Calculations with PET-OMAD-S in UPET 0.3.1 were used to establish at which biaxial strain in its plane the maximum zone-centre phonon frequency without LO shift of Bi2Te3 (single layer) comes to 143 cm⁻¹, with a tolerance of 1 cm⁻¹. Of all conceivable settings, runs are possible only at 0, +0.75, +1.5 and +2.25 %.

The first run, at 0 %, gave 152 cm⁻¹.

The first run was made at the extreme end of the available settings, and its result was too high. Only settings on one side therefore remain, and +0.75 % was taken next. It gave 149 cm⁻¹.

A linear estimate from the last two results places the target near +2.25 %. The closest available setting is +2.25 %, which gave 143 cm⁻¹.

The required value of 143 cm⁻¹ is reproduced within the tolerance. No further settings were tried.